### Tuning the shear modulus of InN (rock salt) through the share of In replaced by Sc

For InN (rock salt), the shear modulus is to be brought to 145 GPa, within 3 GPa, by varying the share of In replaced by Sc. Calculations with r2SCAN in VASP 6.6.1 supply the values. Calculations are available only at 0, 25, 50, 75 and 100 %.

Starting at 25 %, the calculation returns 115 GPa. The result lies below the target. To learn which way to move, a second run is made at 75 %. It gives 144 GPa. The target was 145 GPa. This result is within the tolerance, so no further run is needed.